## Log: minimum optical phonon frequency of TiSi (Cmmm) as a function of pressure

Target for TiSi (Cmmm): a minimum optical phonon frequency of 163.3 cm⁻¹, within 2.0 cm⁻¹. I change the pressure and calculate each setting with PBEsol in VASP. The settings open to me are 0, 2.5, 5 and 7.5 GPa, and nothing else.

At 0 GPa the result is 151.8 cm⁻¹.

My starting point was already at the end of the range, and the result there was too low. That leaves only one direction to go, so the next run was 2.5 GPa, which gave 162.7 cm⁻¹.

That matches 163.3 cm⁻¹ within tolerance. Done.